In this search, the setting that changes is the pressure, and the goal is a lattice parameter c of 4.113 Å for TiH2 (I4/mmm), within 0.007 Å. All runs use r2SCAN+rVV10 in VASP 6.6.1. The calculations can only be carried out at a fixed set of settings, namely 0, 3, 6, 9 and 12 GPa.

The search opens at 0 GPa, with a result of 4.154 Å. It is known that pressure usually shortens the lattice parameters. Because the result obtained so far is too high, the next run uses 3 GPa, and it yields 4.117 Å. At 3 GPa the result is 4.117 Å, which meets the target of 4.113 Å. The search took two runs.